# Dependence of the band gap of Ga3InB4O12 (R32) on biaxial strain in the (0001) plane

The question addressed was at what biaxial strain in the (0001) plane the band gap of Ga3InB4O12 (R32) would be 2.25 eV, with a tolerance of 0.01 eV. It was answered by a series of LDA calculations in CP2K. The atomic positions and cell shapes were taken from an earlier relaxation with PBE. Runs were possible only at the following settings: -2.4, -1.6, -0.8 and 0 %.

The first run, at −2.4 %, gave 2.30 eV. Because the opening run sat at an extreme of the range and its result exceeded the target, the search continued from the one side left open. Setting −0.8 % was tried next and yielded 2.19 eV.

A straight line through the last two results reached the target at about −1.67 %. The nearest available setting was −1.6 %, which gave 2.25 eV. The value was within the tolerance, so the search concluded after three runs.